I want to find the biaxial strain in the (0001) plane at which MgZn5O6 (R3) has a strain normal to the plane of 1.36 %, within 0.30 %. For this I use rigid-ion Morse in LAMMPS. Keep in mind that the only settings I am able to compute are -2, -1, +1 and +2 %.

My first calculation is at −2 %. It gives 2.56 %.

The value so far is too high. Since a crystal that is stretched in a plane usually gets thinner across it, I move to −1 %, which gives 1.34 %.

This is close enough to the target of 1.36 %, and the search ends after two runs.